Calculations with PET-OMAD-S in UPET are made for one candidate at a time to find which of 9 crystals of space group Pm that contain arsenic has a shear modulus of 22.55 GPa to within 2.00 GPa. Starting point: formation energy per candidate, from earlier calculations.

| candidate | formation energy (eV/atom) |
|---|---|
| In2AsP | -0.196 |
| Al3GaSbAs2P | -0.323 |
| Al7InSb3As2P3 | -0.286 |
| In4As3P | -0.194 |
| Zr4As5P3 | -0.970 |
| TaNb3BiAsP2 | -0.574 |
| AlGaIn2Sb3As | -0.113 |
| Al3InSb3As | -0.144 |
| Al2Ga6Sb2AsP5 | -0.308 |

Guiding rule, from earlier results for crystals of space group Pm that contain arsenic: the formation energy and the shear modulus mostly move in opposite directions, so a higher formation energy points to a lower shear modulus. Run 1: In2AsP, 27.92 GPa. The result is too high. AlGaIn2Sb3As, with a higher formation energy (-0.113 eV/atom), follows and gives 22.99 GPa. This crystal meets the target, and no further candidates need to be checked.